Finding the biaxial strain in the (111) plane at which K2NaAlF6 (Fm-3m) reaches a target band gap

We want to know at which biaxial strain in the (111) plane the band gap of K2NaAlF6 (Fm-3m) comes to 6.838 eV, allowing 0.020 eV either way. PBEsol calculations in the unnamed plane-wave code will tell us. Keep in mind that runs exist for -2, -1, 0, +1 and +2 % only.

Our first run is at +1 %. The result is 6.941 eV. The value lies above the target, and one run alone does not show the direction. So we also calculate at +2 % and get 6.848 eV. This lies within the tolerance of the target, so no further runs are needed.